## Finding the isotropic strain that gives CaSe (rock salt) a chosen width of the top valence band

We look for the isotropic strain at which CaSe (rock salt) has a width of the top valence band of 1.84 eV. A result within 0.01 eV of this counts as a match. All runs use PBEsol in the unnamed code. We cannot choose any setting we like here. The only ones we can run are -3, -2.5, -2, -1.5, -1, -0.5, 0, +0.5, +1, +1.5, +2 and +3 %.

Our first calculation is at 0 %, and the result is 1.75 eV.

So far the value is too low. To learn which way to move, we need a second point, and we take it at -1.5 %. The result is 1.85 eV.

This is close enough to the target of 1.84 eV, so the search ends after two runs.